**A search of sheets that contain gallium for a given in-plane Young's modulus**

This experiment searches 10 sheets that contain gallium for an in-plane Young's modulus of 64.0 N/m, allowing 1.0 N/m either way. Each candidate is calculated separately with PBEsol, using the unnamed code.

The following values of mean nearest-neighbour distance come from earlier calculations on the candidates.

```
candidate      mean nearest-neighbour distance (Å)
Ga6TeSe3S2                                  2.4246
GaInTe2                                     2.6769
Ga2In2TeSe3                                 2.5721
Ga3In3Te3Se2S                               2.5780
ZnGa2Se4                                    2.4096
GaIn5Te2Se3S                                2.5721
Ga3InSe4                                    2.4735
GaIn5Se6                                    2.5775
Ga3In3Te3SeS2                               2.5715
Ga2SeS                                      2.3631
```

Earlier results for sheets that contain gallium show that those with a larger mean nearest-neighbour distance mostly have a lower in-plane Young's modulus. This guides the choice of the next candidate.

We start with Ga6TeSe3S2. Its in-plane Young's modulus comes out as 72.0 N/m.

The value is too high, so the search turns to a larger mean nearest-neighbour distance: Ga3InSe4, at 2.4735 Å, gives 64.0 N/m.

With this the search is complete. This crystal meets the target of 64.0 N/m within the tolerance.